Which of these 9 crystals that contain niobium reaches a density of 5.95 g/cm³, to within 0.20 g/cm³? Candidates were calculated one by one, PET-MAD-S 1.6 in UPET.

Mean atomic mass is available for all candidates beforehand:

| candidate | mean atomic mass (u) |
|---|---|
| NaNbSe2 (P6_3/mmc) | 68 |
| NbNO (I4_1md) | 41 |
| Y2TaNbO8 (P-4m2) | 48 |
| NbAlMo (P3m1) | 72 |
| HfNb2N3 (C2/m) | 68 |
| TaNb3Mo2 (P-3m1) | 109 |
| TaNb (CsCl type) | 137 |
| TiTaNb2Co4 (Amm2) | 81 |
| NbMo3C2N2 (Pmm2) | 54 |

In crystals that contain niobium, the mean atomic mass and density have mostly moved together in earlier results: a higher mean atomic mass, a higher density. That is used to pick the next candidate.

1. HfNb2N3 first: 10.16 g/cm³.
2. Too high, so next a crystal with a lower mean atomic mass: NbNO (41 u), which gives 5.21 g/cm³.
3. From a straight-line estimate the target should lie at a mean atomic mass of about 45 u. Next is Y2TaNbO8 (48 u), giving 5.46 g/cm³.
4. Too low, so next a crystal with a higher mean atomic mass: NbMo3C2N2 (54 u), which gives 8.55 g/cm³.

Nothing found. Going by the data collected and the rule the search follows, the window for mean atomic mass is 48 u to 54 u, and no remaining candidate sits inside it. The nearest value came from Y2TaNbO8: 5.46 g/cm³.